# Mean nearest-neighbour distance of Zr2Pb2N3F3 (Pmmm) as a function of pressure

Calculations with PET-OMat-S in UPET 0.3.1 were used to find the pressure giving Zr2Pb2N3F3 (Pmmm) a mean nearest-neighbour distance of 2.2544 Å, within 0.0040 Å. The set of settings was fixed in advance at 0, 5, 10 and 15 GPa, so runs could be made at these values only.

At 0 GPa, the first run gave 2.2841 Å. The value so far was too high. Since pressure usually brings the atoms closer together, the next run used 5 GPa, which gave 2.2548 Å. That met the target of 2.2544 Å within the tolerance, so the search stopped.